# Biaxial strain in the (0001) plane as a route to a target density in GaInS2 (R3m)

This search looks for the biaxial strain in the (0001) plane at which the density of GaInS2 (R3m) equals 4.278 g/cm³, to within 0.010 g/cm³. All runs are done with PBE+D3(BJ) in VASP. Runs can only be done at -2, -1, 0, +1 and +2 %.

A first run at 0 % gives 4.367 g/cm³. The current result is too high, and stretching a crystal usually lowers its density. The search therefore continues with +2 %, which gives 4.255 g/cm³.

Between 0 % and +2 % the value passes the target. A run at +1 % in that range gives 4.311 g/cm³. Among the available settings, none hits the target. The results for +1 % and +2 % bracket 4.278 g/cm³, and these two settings are neighbours. The better of them is +2 %, with 4.255 g/cm³. By linear interpolation, the target would be reached at roughly +1.6 %.

All runs are collected here in the order they were carried out.

| strain (%) | density (g/cm³) |
|---|---|
| 0 | 4.367 |
| 2 | 4.255 |
| 1 | 4.311 |